Goal: among 8 crystals of space group P6/mmm that contain cobalt, one with a mean nearest-neighbour distance of 2.467 Å, within 0.010 Å. The mean nearest-neighbour distance is calculated per candidate with PBE in Quantum ESPRESSO. The mean atomic mass of every candidate is already known and is listed below.

```
candidate  mean atomic mass (u)
HfCo3B2                    62.8
ZnCo                       62.2
CaMnCo10                   57.0
FeCoSn2                    88.0
CaZrCo10                   60.1
ZrCo3B2                    48.3
HfCo3P2                    69.5
LaCo5                      72.3
```

The search is guided by earlier results for crystals of space group P6/mmm that contain cobalt: where the mean atomic mass is higher, the mean nearest-neighbour distance is mostly larger too.

First we calculate FeCoSn2: the mean nearest-neighbour distance is 2.622 Å. Since the value is above the target, the next choice is LaCo5, whose mean atomic mass is lower at 72.3 u. The result is 2.533 Å. A straight line through the last two results puts the target at a mean atomic mass of about 60.7 u. Of those left, CaZrCo10 comes nearest (60.1 u), and it gives 2.480 Å. Drawing a straight line through the last two results gives a mean atomic mass of about 57.1 u for the target. Next, then, is CaMnCo10 (57.0 u), with 2.472 Å. The search ends with this crystal, which meets the target after four runs.